Here, 14 crystals that contain caesium are candidates for a band gap of 2.2 eV, with a tolerance of 0.2 eV. Their band gaps are calculated singly with HSE06, run in VASP, until one fits. The geometries were not optimised in these calculations but taken from an earlier relaxation with PBE. The candidates are listed below together with their mean atomic mass, which is known beforehand.

```
candidate           structure  mean atomic mass (u)
Cs2LiSbBr6               Amm2                    87
CsBi                   P2_1/c                   171
Cs3ScV2O8               P-3m1                    48
Cs2HgPdI6              I4/mmm                   133
CsCaBr3      cubic perovskite                    83
Cs2ScInI6               Fm-3m                   119
CsKSe3                 Cmc2_1                    82
Cs5Sr2BiSb2              I4mm                   129
CsAlO2                  Fd-3m                    48
CsI3                     Pnma                   128
Cs2InCuBr6              Fm-3m                    92
CsLi3O2                 P-3m1                    31
CsBr                rock salt                   106
Cs4TaBiCl12             P-3m1                    75
```

Earlier results for crystals that contain caesium show that those with a higher mean atomic mass mostly have a smaller band gap, and this guides the choice among the candidates.

The first candidate is CsKSe3, whose band gap comes out as 1.7 eV. The last result lies below the target, which points to a crystal with a lower mean atomic mass. Cs4TaBiCl12, at 75 u, produces 2.3 eV. The result identifies this crystal as the one sought, which concludes the search.